At which biaxial strain in the (110) plane does the minimum direct gap of AlP (zinc blende) reach 3.18 eV, within 0.01 eV? Calculations with PBEsol in Elk 10.4.9 answer this. The geometry of each crystal was taken from a previous relaxation with r2SCAN. Only the settings -1, -0.5, 0, +0.5 and +1 % are available for the runs, so the answer has to be one of these.

We start at 0 %. The result is 3.14 eV. The value is below the target. With only one run, the direction is not yet known, so we try +0.5 % as well and obtain 3.04 eV. The direction was wrong, so we go to the other side and run at −1 %. The result is 3.18 eV. Since this value lies within the tolerance, no further run is needed.